This section traces a search for the pressure at which the density of SiC (zinc blende) equals 3.50 g/cm³, within 0.02 g/cm³, based on PBEsol calculations performed in the unnamed plane-wave code. Calculations are available only at the following settings: -2, -1, 0, 0.9, 2.1, 4.5, 9, 15, 22.5 and 30 GPa.

Starting at 0 GPa, the result is 3.22 g/cm³.

The current value is too low, and the physics offers a clear guide here: pressure raises the density. Following this, the search turns to 4.5 GPa, where the value is 3.28 g/cm³.

Fitting a straight line to the last two results gives an estimate of about 21.00 GPa. The nearest available choice is 22.5 GPa, where the calculation returns 3.51 g/cm³.

The value falls within the tolerance, and the search stops here, having used three runs.